Which of 8 crystals that contain magnesium has a minimum direct gap of 2.63 eV, within 0.06 eV? The minimum direct gap is calculated for one candidate at a time, with PBE in VASP. Structure relaxation was done separately, with r2SCAN.

The table lists the known mean atomic mass of each candidate:

| candidate | mean atomic mass (u) |
|---|---|
| MgCdSnO3 (Pmm2) | 50.6 |
| MgCd2Se3 (Cmc2_1) | 81.0 |
| NaMgAlO3 (C2/c) | 20.4 |
| MgTi2O5 (Cmcm) | 25.0 |
| MgSb2O6 (P4_2/mnm) | 40.4 |
| MgZnO2 (R-3m) | 30.4 |
| NaMgAlSe3 (C2/c) | 51.9 |
| NaMgAlS3 (C2/c) | 28.4 |

The choice is guided by earlier results. In crystals that contain magnesium, a higher mean atomic mass mostly comes with a smaller minimum direct gap.

First up: MgSb2O6, with a minimum direct gap of 1.43 eV. That is too low. So a crystal with a lower mean atomic mass comes next: NaMgAlO3, whose mean atomic mass is 20.4 u. It gives 2.67 eV. That is close enough to 2.63 eV. The search ends after two runs.